# Searching point defects in crystals that contain gallium for a target substitution energy

The question is which of 13 point defects in crystals that contain gallium has a substitution energy of 3.5 eV within 0.1 eV. To answer it, we calculate the substitution energy with MACE-MPA-0 in MACE 0.3.16, taking the candidates one by one.

The following table summarises the change in volume per atom for all candidates, as obtained in earlier calculations.

| candidate | crystal structure | defect | change in volume (%) |
|---|---|---|---|
| AlGa2P3 | Imm2 | Te-doped, cell of 30 atoms | 2.3 |
| GaCo3 | P6_3/mmc | Li-doped, cell of 24 atoms | -0.3 |
| ScAl2GaAs4 | I4/mmm | C-doped, cell of 32 atoms | -2.0 |
| Ga2SbAs | P-4m2 | Al-doped, cell of 32 atoms | -0.1 |
| SrGa2Te2Se2 | Cccm | Sb-doped, cell of 28 atoms | 1.2 |
| Ga3Sn | Cm | Zn-doped, cell of 32 atoms | -0.4 |
| Ga5InN6 | P3m1 | C-doped, cell of 36 atoms | 0.5 |
| Ti4AlGaC2 | P-6m2 | Si-doped, cell of 32 atoms | 3.0 |
| Ga3Pt5 | Cmmm | Zn-doped, cell of 32 atoms | -0.2 |
| Ga2In4As5P | P3m1 | S-doped, cell of 36 atoms | -0.6 |
| Al5Ga3P8 | P3m1 | O-doped, cell of 32 atoms | -1.5 |
| Ga3As2P | P3m1 | Ge-doped, +0.5% biaxial strain in the (0001) plane, cell of 24 atoms | 0.6 |
| GaPt | P2_13 | Hg-doped, cell of 32 atoms | 1.7 |

Earlier results for point defects in crystals that contain gallium show that those with a larger change in volume per atom mostly have a higher substitution energy, and this guides our choice among the candidates.

The first candidate is Zn-doped Ga3Pt5, and the calculation gives a substitution energy of 0.1 eV. To raise the result, a candidate with a larger change in volume per atom is selected: Si-doped Ti4AlGaC2 (3.0 %), giving 3.5 eV. That falls within the tolerance, so the search ends here with this crystal after two runs.